To find a formation energy of -0.71 eV/atom, within 0.10 eV/atom, among 15 crystals that contain lead, I ran PBE calculations in VASP for one candidate after another.

The table below gives the volume per atom of the candidates, taken from earlier calculations.

| candidate | structure | volume per atom (Å³) |
|---|---|---|
| BaZr2PbO6 | Cmcm | 14.80 |
| Ag2GePbSe4 | I-4 | 29.69 |
| GePb2C | Cm | 25.72 |
| BaCaTi4Pb2O12 | Amm2 | 13.79 |
| Cd3Sn2PbS6 | Pm | 23.52 |
| NbSnPb2O6 | P4/mmm | 14.13 |
| SrAl4PbTe8 | P422 | 33.52 |
| Rb2SnPbBr6 | P4/mmm | 41.86 |
| GeSnPb14 | Amm2 | 42.01 |
| LiPb | Fd-3m | 25.75 |
| Au2PbP2 | Cmcm | 21.64 |
| CuPbS2 | P4/mmm | 20.99 |
| Ti3Pb3S2O2 | C2 | 20.16 |
| AuPbOF | P4/nmm | 16.27 |
| ZnPbS2 | P4/mmm | 22.36 |

Among crystals that contain lead, a larger volume per atom has generally gone together with a higher formation energy in earlier results. The selection here is guided accordingly.

The first candidate is GeSnPb14, with a calculated formation energy of 0.24 eV/atom. That is too high, so the next candidate should have a smaller volume per atom: SrAl4PbTe8, at 33.52 Å³. It gave -0.64 eV/atom. That matches the target of -0.71 eV/atom, so this crystal is the one looked for.